# Tuning the in-plane stress of Ge (diamond) by biaxial strain in the (001) plane

The aim here is to find the biaxial strain in the (001) plane at which Ge (diamond) has an in-plane stress of 2.0 GPa, to within 0.2 GPa. The runs were done with PBE in VASP. Calculations are available only at the following settings: -2, -1, +1 and +2 %.

The search begins at +1 %, which gives 1.1 GPa. The value so far is too low. Since more stretching needs more tensile stress, the next setting to try is +2 %, which gives 2.0 GPa. The run at +2 % gives 2.0 GPa, which lies within tolerance of the target, so the search stops after two runs.